The task is to find the biaxial strain in the (0001) plane at which the volume per atom of Gd2O3 (P-3m1) reaches 14.060 Å³, to within 0.020 Å³. Calculations with r2SCAN in VASP are used to answer it. Runs are limited to -1, 0, +1 and +2 %, and no intermediate settings are available.

At 0 % the result is 14.196 Å³.

The result stands too high, and stretching a crystal usually gives it more volume. On that basis -1 % is chosen next and gives 14.074 Å³.

The result is within tolerance of the target of 14.060 Å³, and the search closes here.